Calculations with r2SCAN+D3(BJ) in the unnamed plane-wave code determine the share of Ga replaced by Al at which Ga3Tl3TeSe5 (Cm) has a mean nearest-neighbour distance of 2.4977 Å, to within 0.0005 Å. Runs are available only at 0, 33.3, 66.7 and 100 %.

The search begins at 0 %, with a result of 2.5083 Å. Run one sat at the edge of the available settings and came out too high. With one side left to search, 66.7 % is next. Result: 2.5030 Å. The step was in the right direction but too small. At 100 %, further along, the result is 2.4975 Å. The result lies within tolerance. Total: three runs.